### Tuning the strain normal to the plane of ZnGaAsS (R3m) by biaxial strain in the (0001) plane

I ask at which biaxial strain in the (0001) plane the strain normal to the plane of ZnGaAsS (R3m) reaches 0.9 %, within 0.1 %, and answer it with PET-MAD-S 1.6 calculations in UPET. The available settings are limited to -1.6, -0.8, +0.8 and +1.6 %. No other settings can be run.

A first calculation at +0.8 % yields -0.4 %.
I next try -1.6 %, because the current value is too low and a crystal that is stretched in a plane usually gets thinner across it. The run gives 0.8 %.
The result falls inside the tolerance, and I stop the search at this point.